Which of 12 crystals of three elements has a longitudinal speed of sound of 3.773 km/s, within 0.200 km/s? Longitudinal speed of sound is calculated for one candidate at a time with PET-OMat-S in UPET.

Earlier calculations give the following volume per atom for each candidate.

```
candidate	structure	volume per atom (Å³)
GaCu6Sn	P-6m2	13.53
AlCuTe2	I-42d	27.98
YCoO3	cubic perovskite	10.33
AgAuPd2	C2/m	16.49
AuSnSb	P2_13	25.69
Zr6TiN7	R-3m	11.78
In2MoO6	P-31m	12.22
AuPtSn2	P-3m1	22.19
ThFeB4	Cmmm	10.40
VWSi	I4mm	14.07
Fe2Co4Ni	C2/m	11.10
Al5CoNi	R3m	14.09
```

For crystals of three elements, earlier results indicate that the longitudinal speed of sound is mostly lower where the volume per atom is larger. Candidates are selected accordingly.

1. The search starts with VWSi, which gives 5.630 km/s.
2. The result exceeds the target. The next choice, AuPtSn2, has a larger volume per atom of 22.19 Å³ and gives 3.177 km/s.
3. Since the value is below the target, AgAuPd2 is chosen for its smaller volume per atom (16.49 Å³). Result: 3.835 km/s.

This is the crystal being searched for, and the search ends.